To find a crystal with a band gap of 0.24 eV, within 0.06 eV, among 10 crystals that contain zinc, we calculate the band gap of the candidates one by one, with PBE+D3 in GPAW. For the structures themselves we relied on a previous relaxation with PBE.

We already know the mean atomic mass of all candidates, as follows.

| candidate | mean atomic mass (u) |
|---|---|
| ZnCdTe2 (P3m1) | 108.25 |
| Mg2Zn3CdO6 (P3m1) | 37.76 |
| Zn2CuAg (P4/mmm) | 75.54 |
| ZnBe3O4 (Amm2) | 19.55 |
| Cs2Zn3SN2 (P6/mmm) | 65.25 |
| MgZn3O4 (Cm) | 35.56 |
| Zn2TeSe (P3m1) | 84.33 |
| ZnCdTeSe (I-4m2) | 96.09 |
| ZnCuS2 (Pmc2_1) | 48.26 |
| Zn2SeS (P6_3mc) | 60.45 |

Earlier results for crystals that contain zinc show that those with a higher mean atomic mass mostly have a smaller band gap, and this guides the choice.

1. The search begins with Zn2TeSe, whose band gap turns out to be 0.46 eV.
2. That is too high, so we turn to a crystal with a higher mean atomic mass: ZnCdTeSe, whose mean atomic mass is 96.09 u. It gives 0.27 eV.

This crystal satisfies the requirement, and we can stop after two runs.